Search over 14 films that contain palladium for a density of states near the Fermi level of 0.57 states/eV per atom, within 0.05 states/eV per atom. Method: PBEsol. Program: the unnamed code. One candidate per run.

Known mean nearest-neighbour distance, taken from earlier calculations, per candidate:

\begin{tabular}{lrrr}
\hline
candidate & crystal structure & film & mean nearest-neighbour distance (Å) \\
\hline
Li3Ga2Pd(010) & – & 9 Å, Pd at the surface & 2.532 \\
AgPd3(100) & I4/mmm & 3.9 Å & 2.679 \\
Ag2Pd7(10-10) & P-31m & 8.3 Å & 2.677 \\
InNiPdSb(100) & Pmn2\_1 & 5.5 Å & 2.530 \\
PdRuGe2(100) & P2\_1 & 14.5 Å & 2.503 \\
Co2PdSi6(10-10) & P-3m1 & 6.5 Å & 2.280 \\
Ta5V3Pd(100) & – & 10 Å, V at the surface & 2.701 \\
Ni5Pd3Pt2(110) & – & 9 Å, Pt at the surface & 2.558 \\
PdTe2(11-20) & CdI2 type & 4.0 Å & 2.564 \\
Ti3Pd2Bi(101) & – & 12 Å, Bi at the surface & 2.705 \\
Ni2PdPtSi4(010) & – & 12 Å, Pd at the surface & 2.319 \\
CuAuPdSn2(11-20) & P3m1 & 6.7 Å & 2.632 \\
Li2Ag4Pd21(10-11) & – & 11 Å, Li at the surface & 2.678 \\
AlPd4Si3(001) & – & 12 Å, Al at the surface & 2.419 \\
\hline
\end{tabular}

Earlier results for films that contain palladium show that a larger mean nearest-neighbour distance mostly goes with a higher density of states near the Fermi level. This guides the choice.

1. Ni2PdPtSi4(010) is calculated first. It gives 0.46 states/eV per atom.
2. This is too low. The next candidate is AlPd4Si3(001), whose mean nearest-neighbour distance is larger, at 2.419 Å. It gives 0.28 states/eV per atom.
3. AlPd4Si3(001) goes against the rule of thumb. Its result is further from the target. The mean nearest-neighbour distance alone does not decide. The search continues. We were below the target. Following the rule of thumb, we tried PdRuGe2(100), whose mean nearest-neighbour distance of 2.503 Å is larger. The result was 0.31 states/eV per atom.
4. Too low, so the search moves to a larger mean nearest-neighbour distance. Ni5Pd3Pt2(110) has 2.558 Å and gives 1.62 states/eV per atom.
5. Linear estimate: a mean nearest-neighbour distance of about 2.514 Å. Nearest remaining candidate: InNiPdSb(100), with 2.530 Å. Result: 0.55 states/eV per atom.

This crystal meets the target. Done.